At which biaxial strain in the (001) plane does the volume per atom of ZrO2 (P2_1/c) reach 11.932 Å³, within 0.020 Å³? Calculations with rigid-ion Morse in LAMMPS answer this. Values are available at -2, -1, 0, +1 and +2 %. Other settings have no entries.

The search begins at -2 %, with a result of 11.669 Å³. The current value is too low. The next setting is -1 %, because stretching a crystal usually gives it more volume. The result is 11.691 Å³.

This is closer, but not close enough. We go further, to 0 %. The result is 11.799 Å³. By a straight line through the last two points, the target lies at about +1.2 %. Nearest setting: +1 %. Result: 11.925 Å³. This is within the tolerance. The search ends here.